### Target band gap among crystals with the rock-salt structure

The aim is to find which of 9 crystals with the rock-salt structure has a band gap of 4.8 eV, within 0.2 eV. The band gap is calculated with TPSS in Quantum ESPRESSO, one candidate at a time. Structural relaxation preceded these calculations and was done with PBE. The mean atomic mass of each candidate is already known:

\begin{tabular}{lr}
\hline
candidate & mean atomic mass (u) \\
\hline
MgS & 28.18 \\
AgF & 63.43 \\
AgBr & 93.89 \\
CaSi & 34.08 \\
LiF & 12.97 \\
BaO & 76.66 \\
MgO & 20.15 \\
SrS & 59.84 \\
AgCl & 71.66 \\
\hline
\end{tabular}

Earlier results for crystals with the rock-salt structure show that those with a higher mean atomic mass mostly have a smaller band gap, which guides the choice. The band gap of AgF, the first candidate, comes out as 0.0 eV. The value is below the target. A candidate with a lower mean atomic mass, LiF at 12.97 u, gives 9.2 eV. By a straight line through the two latest results, the target lies near a mean atomic mass of 37.10 u. CaSi, at 34.08 u, is nearest and gives 0.0 eV. Linear estimation from the last two results suggests a mean atomic mass near 23.07 u. Among the remaining crystals, MgO with 20.15 u is closest and gives 4.8 eV. The result meets the target of 4.8 eV within tolerance, and the search ends with this crystal after four runs.